**Searching crystals of three elements for a given band gap**

This search runs through 15 crystals of three elements one by one. It stops at a band gap of 4.0 eV, within 0.2 eV. All calculations use WC in PySCF. The geometries are PBE-relaxed. For every candidate, the mean atomic mass is already known:

```
candidate	mean atomic mass (u)
Si3GeC4 (P-43m)	25.6
AlBN2 (P3m1)	16.5
Ga2SbAs (P3m1)	84.0
TlAuBi2 (P4/mmm)	204.8
TaNbC2 (P3m1)	74.5
In2CdSe4 (Ama2)	94.0
Cr2CN (P-3m1)	32.5
CsNaS (P4/nmm)	62.7
SnPbO3 (cubic perovskite)	74.8
Ga2SbN (P3m1)	68.8
ZrSiO4 (F-43m)	30.6
Ta2NbSi6 (C222)	69.3
Si2SnO6 (C2)	30.1
Ga2SbP (P3m1)	73.0
CsPbBr3 (I4/mcm)	116.0
```

For crystals of three elements, mean atomic mass and band gap tend to move in opposite directions. Earlier results show a higher mean atomic mass mostly paired with a smaller band gap. This steers the choice.

The first candidate is Ta2NbSi6. Its band gap comes out at 0.0 eV. The value lies below the target. A candidate with a lower mean atomic mass is needed. AlBN2, at 16.5 u, gives 3.9 eV. This is the crystal sought. The search ends.